**Finding the biaxial strain in the (100) plane that gives HfPtSe4 (P2/m) the mean nearest-neighbour distance we want**

Here we're looking for the biaxial strain in the (100) plane that gives HfPtSe4 (P2/m) a mean nearest-neighbour distance of 2.584 Å, within 0.001 Å. The calculations are done with PBE+D3(BJ) in VASP 6.6.1. Keep in mind that the choices are -2.4, -1.2, 0, +1.2 and +2.4 %. We can't do a run at any other setting.

At 0 %, the result is 2.574 Å.

The value so far is too low, and we know that stretching a crystal usually moves its atoms apart. That points us to +2.4 %, which gives 2.584 Å.

That's within the tolerance of the target, so we can stop here.